### Solution: tuning the pressure of Ge (bcc) through the volume per atom

Question: for which volume per atom is the pressure of Ge (bcc) equal to 8 GPa, within 1 GPa? I settle it with calculations at the BLYP level in the unnamed plane-wave code. Runs are only possible at 18.96, 20.684, 23.269 and 24.131 Å³.

A first run at 23.269 Å³ yields −3 GPa.
The result is too low. I know that a smaller volume means a higher pressure, so the next setting is 18.96 Å³. It gives 8 GPa.
That is close enough to the target of 8 GPa, and I stop.